There are 10 crystals that contain silicon to choose from, and the target is a density of 12.7 g/cm³, within 0.3 g/cm³. Each candidate gets its own PET-OMAD-S calculation in UPET. Each candidate comes with a known mean atomic mass, shown in the following table.

```
candidate,structure,mean atomic mass (u)
TaSi5C6,R3,32.8
CoIrSi4,P4/mmm,60.6
Pt4Si3Ge,Pm,117.2
TaNbV2Si4,Pmmm,61.0
Ti3V2Si3,P6_3/mcm,41.2
SiGe2Sn2Pb3,Fmm2,129.0
ZrTiTa2Ir4Si4,Pm,115.2
VPt2Si3,Pmc2_1,87.6
CaCu2SiTe4,I-42m,88.2
HfSi2GeSn2N8,Pm,46.9
```

Previous results offer a hint for crystals that contain silicon: where the mean atomic mass is higher, the density is mostly higher too.

Starting with CoIrSi4, the calculation gives 7.3 g/cm³. To bring the value up, a crystal with a higher mean atomic mass is chosen: Pt4Si3Ge, at 117.2 u. It gives 12.8 g/cm³. That matches the target of 12.7 g/cm³, so this crystal is the one sought.